At which pressure does the density of Co2CuS4 (spinel) reach 5.32 g/cm³? We allow a tolerance of 0.03 g/cm³ and find the answer with PBEsol calculations in the unnamed code. We cannot choose any setting we like here. The only ones we can run are 0, 2.5, 5 and 10 GPa.

The first run, at 0 GPa, gives 5.07 g/cm³. Let us use what we know from physics. The current value is too low, and pressure raises the density. That points us toward 2.5 GPa, and the calculation gives 5.16 g/cm³. If we draw a straight line through the last two results, it meets the target at roughly 6.9 GPa. We take the closest available setting, 5 GPa, and get 5.25 g/cm³. The value moved toward the target without reaching it. The next run goes further, to 10 GPa, and gives 5.41 g/cm³. The search ends without a matching setting. The target of 5.32 g/cm³ lies between the results for 5 GPa and 10 GPa, which are neighbouring settings, but neither result is within the tolerance. The closer of the two is 5 GPa, with 5.25 g/cm³. A straight line between the two results would reach the target at about 7.2 GPa.